Aim: to find the share of Mg replaced by Ca at which the mean nearest-neighbour distance of MgC2 (P4_2/mnm) reaches 1.55 Å, within 0.01 Å. Method: PBEsol calculations in the unnamed plane-wave code. No setting other than 0, 25, 50, 75 and 100 % can be used in the runs.

At 25 % the first result is 1.58 Å.

The result lies above the target. A single run cannot indicate the direction of change, so a second is made at 75 %, returning 1.64 Å.

Since the last step increased the distance to the target, the search turns to the other side, at 0 %, where the result is 1.55 Å.

With this result inside the tolerance, the search is concluded.